Selecting a crystal by ionisation energy from single layers

To find which of 9 single layers has an ionisation energy of 5.29 eV within 0.05 eV, I calculated the candidates one by one using the unnamed plane-wave code at the PBEsol level. Earlier calculations provide the following values of the band gap for the candidates.

| candidate | band gap (eV) |
|---|---|
| BiSbTe3 | 0.73 |
| WSe2 | 1.69 |
| WO2 | 1.43 |
| Bi2Sb4Te6Se3 | 0.55 |
| Si3Ge2SnP6 | 1.48 |
| TiGeO3 | 1.78 |
| ZrHf2Se3S3 | 0.69 |
| WS2 | 1.94 |
| SrIF | 4.54 |

For single layers, earlier results indicate that the ionisation energy is mostly higher where the band gap is larger. I chose the candidates accordingly.

A first calculation for WSe2 gave 5.14 eV. The value was too low. WS2 has a larger band gap (1.94 eV) and gave 5.74 eV. I estimated the required band gap at about 1.75 eV with a straight line through the last two points. TiGeO3, at 1.78 eV, was the closest match left and gave 5.72 eV. The search ended without a match. From the results so far and the rule that guided the search, the wanted crystal should have a band gap between 1.69 eV and 1.78 eV, yet none of the untried candidates falls in that range. The closest result was that of WSe2, at 5.14 eV.